The question here is at which biaxial strain in the (100) plane the maximum atomic spin moment of MnFe2Ni5Pt4 (Pmm2) reaches 3.031 μB, within 0.010 μB. We answer it with LDA calculations in VASP 6.6.1. Only the settings -2, -1, 0, +1 and +2 % can be computed, and the search is restricted to these values.

A first run at 0 % yields 3.089 μB. The value is above the target. With only one point we cannot tell the direction, so we try −1 % next and get 3.037 μB. The result lies within the tolerance, which completes the search after two runs.